The aim is to find, among 10 point defects in crystals that contain platinum, a crystal whose change in volume per atom is -1.44 % to within 0.10 %. Each candidate is calculated in turn with PBE+D3(BJ) using VASP. The table below lists the distance to the site's neighbours for each candidate, taken from earlier calculations.

\begin{tabular}{lrrr}
\hline
candidate & crystal structure & defect & mean distance to neighbours (Å) \\
\hline
PtSn2Se4S2 & Cm & Cl-doped, cell of 27 atoms & 2.68 \\
Pt3Te2Se3S & P3m1 & Sb-doped, cell of 36 atoms & 2.65 \\
PtTeSe & P3m1 & Br-doped, cell of 27 atoms & 2.72 \\
PtSn2Se2S4 & P3m1 & 25\% Sb & 2.62 \\
ZrPtTeSe3 & P3m1 & Bi-doped, cell of 24 atoms & 2.75 \\
HfPtSe3S & P3m1 & P-doped, cell of 24 atoms & 2.36 \\
Hf2PtSnS8 & P2/m & 6.25\% As & 2.69 \\
Pt4Te3Se5 & P3m1 & Bi-doped, cell of 36 atoms & 2.74 \\
Pt3Te2Se4 & P3m1 & S-doped, cell of 36 atoms & 2.46 \\
PtSn3Se8 & P2/m & Nb-doped, cell of 24 atoms & 2.60 \\
\hline
\end{tabular}

Among point defects in crystals that contain platinum, earlier results indicate that a larger distance to the site's neighbours usually goes with a larger change in volume per atom. That trend is used to guide the search.

1. First up is PtSn2Se2S4 with 25% Sb, with a result of -0.29 %.
2. As the result lies above the target, the search continues with S-doped Pt3Te2Se4, where the distance to the site's neighbours is smaller at 2.46 Å, and obtains -0.58 %.
3. That is too high, so the next candidate should have a distance to the site's neighbours that is smaller: P-doped HfPtSe3S, with 2.36 Å. It gives -2.05 %.

Unfortunately this one ends without a hit. Every result so far, read together with the rule that steered the search, points to a distance to the site's neighbours between 2.36 Å and 2.46 Å, and none of the candidates we haven't tried yet lies in that range. For the record, P-doped HfPtSe3S came closest to -1.44 % with -2.05 %.